Which of 11 crystals that contain iron has a density of 15.41 g/cm³, within 0.20 g/cm³? We calculate the density one candidate at a time with r2SCAN in VASP. We already have the mean atomic mass for each crystal, listed below.

| candidate | mean atomic mass (u) |
|---|---|
| Sr2TiFeO6 (Fm-3m) | 37 |
| AlFe2Mo (Heusler) | 59 |
| BaFe2SnO6 (P4/mmm) | 46 |
| FeP (NiAs type) | 43 |
| FeTeSe (Pmn2_1) | 87 |
| FeNiPt2 (P3m1) | 126 |
| FeNiCu5Pt (Amm2) | 78 |
| CrFe2O4 (Imma) | 33 |
| InFeAsN (P3m1) | 65 |
| LaAl2FeO6 (Fm-3m) | 34 |
| Fe3As (Cu3Au type) | 61 |

For crystals that contain iron, those with a higher mean atomic mass mostly have a higher density. We use this to choose the next candidate. The search begins with FeNiCu5Pt. The result is 10.77 g/cm³. This is too low, so we pick a crystal with a higher mean atomic mass: FeNiPt2, at 126 u. It gives 15.37 g/cm³. That is the crystal we were after. The search ends.